**Finding a crystal with a wanted Debye temperature among crystals of two elements**

Which of 14 crystals of two elements has a Debye temperature of 989.7 K, within 20.0 K? We compute the Debye temperature one candidate at a time with optB86b-vdW in VASP 6.6.1. Candidates and their mean atomic mass, known beforehand:

```
candidate,mean atomic mass (u)
YN (rock salt),51
HfGe (rock salt),126
InAs (zinc blende),95
Ga2Pt (antifluorite),112
NbIr (P4/mmm),143
NiCu2 (fluorite),62
YBi (rock salt),149
Al2Ru (antifluorite),52
TaC (rock salt),96
YSb (rock salt),105
YAs (rock salt),82
InN (rock salt),64
YP (rock salt),60
VC (rock salt),31
```

Among crystals of two elements, a higher mean atomic mass has mostly gone with a lower Debye temperature in earlier results. The choice follows this. We start with TaC, which gives 581.2 K. Below the target, hence VC next, whose mean atomic mass of 31 u is lower. Result: 975.8 K. That matches 989.7 K within tolerance, and this crystal is the one looked for, found after two runs.